At what strain along [100] under uniaxial stress does the minimum direct gap of SrTiO3 (Amm2) equal 2.22 eV to within 0.01 eV? This is determined by PBEsol calculations in the unnamed code. Runs can be performed at -0.8, 0, +0.8 and +1.6 %, and at no other setting.

At +0.8 % the calculation yields 2.25 eV. The value exceeds the target, and the direction of the dependence is not yet known. A second run at +1.6 % gives 2.22 eV. The deviation from 2.22 eV is within the tolerance. The search is complete after two runs.